There are 12 crystals that contain indium to choose from, and the goal is a shear modulus of 73 GPa within 3 GPa. Candidates are calculated in turn with MACE-MPA-0 in MACE.

The table lists the volume per atom for each candidate, as obtained in earlier calculations.

| candidate | volume per atom (Å³) |
|---|---|
| In2CuSn2 (C2/c) | 24.1 |
| InPd2Sb (Pmma) | 20.9 |
| InNiAuSn (P3m1) | 20.4 |
| InFeCo2 (Heusler) | 13.4 |
| ScInCdSe4 (P222) | 30.7 |
| Ga5In3N8 (Pm) | 13.1 |
| Al3In2Sb4As (R3m) | 30.9 |
| Al2In6Sb5As3 (C2) | 31.9 |
| GaIn4As2P3 (R3m) | 26.8 |
| GaIn2N3 (Immm) | 11.9 |
| Ga2InAsP2 (P3m1) | 23.8 |
| Sc5InN6 (C2/m) | 11.7 |

In earlier results for crystals that contain indium, the volume per atom and the shear modulus mostly move in opposite directions. A larger volume per atom therefore points to a lower shear modulus, and that guides the choice. For Sc5InN6, the first candidate, the result is 138 GPa. The result is above the target, so I moved to a crystal with a larger volume per atom, namely In2CuSn2 at 24.1 Å³. It gives 11 GPa. A straight line through the last two results puts the target at a volume per atom of about 18.0 Å³. Of the remaining candidates, InNiAuSn comes closest with 20.4 Å³, and it gives 30 GPa. Linearly, the last two results point to a volume per atom near 12.0 Å³. The next candidate is GaIn2N3, whose volume per atom of 11.9 Å³ is nearest, and it gives 96 GPa. From the last two results, the linear estimate is a volume per atom of about 14.9 Å³. Among those left, InFeCo2 is nearest with 13.4 Å³. It gives 67 GPa. Drawing a straight line through the last two results gives a volume per atom of roughly 13.1 Å³. The closest remaining match is Ga5In3N8 at 13.1 Å³, with a result of 72 GPa. With this result inside the tolerance, the search is complete after six runs.